Question for this entry: at which biaxial strain in the (001) plane does the density of Al2Ru (Fddd) come to 6.464 g/cm³ (within 0.020 g/cm³)? I answer it with PET-OMAD-S runs in UPET 0.3.1. I can only run the calculations at -2, -1, 0, +1 and +2 %.

I started at +1 % and got 6.180 g/cm³. The current value is too low, and stretching a crystal usually lowers its density. That points me to -1 %, which came out at 6.363 g/cm³. By a straight line through the last two results, the target lies at about -2.1 %. I ran the nearest setting, -2 %, and got 6.458 g/cm³. That meets the target: -2 % gives 6.458 g/cm³, after three runs in total.

For the record, these are all the runs in the order they were made.

| strain (%) | density (g/cm³) |
|---|---|
| 1 | 6.180 |
| -1 | 6.363 |
| -2 | 6.458 |